**The strain along [1-100] under uniaxial stress at which Mg2Cu (P6_222) reaches a target transverse strain**

The aim here is to find the strain along [1-100] under uniaxial stress that gives Mg2Cu (P6_222) a transverse strain of -0.36 % within 0.05 %. All calculations were done with r2SCAN in VASP. Only -2, -1, +1 and +2 % can be used as settings.

The first run, at -1 %, gives 0.29 %.
I found the value to be too high. As a crystal that is stretched in one direction usually shrinks across it, the next setting to try was +2 %, and it gave -0.53 %.
A linear estimate from the last two points gives about +1.4 %, so I chose the nearest available setting, +1 %. This yields -0.27 %.
The search ends without a setting inside the tolerance. Settings +1 % and +2 % are neighbours and bracket the target of -0.36 %, yet both miss it. I report +1 % as the closest, giving -0.27 %, and a linear interpolation between +1 % and +2 % places the target at roughly +1.3 %.